The question addressed is at which biaxial strain in the (0001) plane the mean nearest-neighbour distance of SiSn (P-6m2) reaches 2.4921 Å, within 0.0020 Å. This is answered by MS2 calculations in GPAW. Calculations can be carried out only at the following settings: 0, +0.75, +1.5 and +2.25 %.

A first run was made at 0 %, giving 2.4810 Å. The result so far is too low. Given that stretching a crystal usually moves its atoms apart, the appropriate next setting is +1.5 %, and the value obtained with it is 2.4969 Å. According to a straight line through the last two points, the target lies at about +1.05 %. A run at the nearest setting, +0.75 %, yielded 2.4889 Å. Neither +0.75 % nor +1.5 % gives a result within the tolerance, although the target of 2.4921 Å lies between their results and no setting exists between them. The setting +0.75 % comes closest, with 2.4889 Å. A linear estimate puts the target at about +1.05 %.

The runs reported so far are collected in the following table, in the order in which they were made.

<table>
<tr><th>strain (%)</th><th>mean nearest-neighbour distance (Å)</th></tr>
<tr><td>0</td><td>2.4810</td></tr>
<tr><td>1.5</td><td>2.4969</td></tr>
<tr><td>0.75</td><td>2.4889</td></tr>
</table>